Longitudinal speed of sound across crystals that contain arsenic: finding a suitable candidate

Target: a longitudinal speed of sound of 4.7 km/s, within 0.1 km/s. Candidates: 12 crystals that contain arsenic. Method: PET-OMat-S in UPET 0.3.1, one crystal per run.

From earlier calculations, the mean nearest-neighbour distance of each candidate is already known:

| candidate | mean nearest-neighbour distance (Å) |
|---|---|
| In5SbAs4 (I-4m2) | 2.707 |
| GaB3Sb2AsP (Pm) | 2.153 |
| Al6Sb3As2P (Pmm2) | 2.519 |
| AlGa2As2P (P3m1) | 2.433 |
| Al2Ga4As5N (Pm) | 2.296 |
| TaNb3As2P2 (Pmm2) | 2.566 |
| MnRhBiAs (P3m1) | 2.600 |
| Ta3Nb3AsP5 (Cm) | 2.546 |
| Ce2GaSb4As (I4mm) | 3.160 |
| AlGa2In2As4P (Cm) | 2.494 |
| In7As6P (R3) | 2.647 |
| AlIn2As3 (I-4m2) | 2.587 |

In earlier results for crystals that contain arsenic, candidates with a larger mean nearest-neighbour distance mostly showed a lower longitudinal speed of sound. That trend guides the selection here.

We start with In7As6P. It gives 4.0 km/s.

Too low. We move to a crystal with a smaller mean nearest-neighbour distance, namely AlGa2In2As4P (2.494 Å), which gives 4.6 km/s.

This crystal falls within the tolerance of the target, so the search ends with it.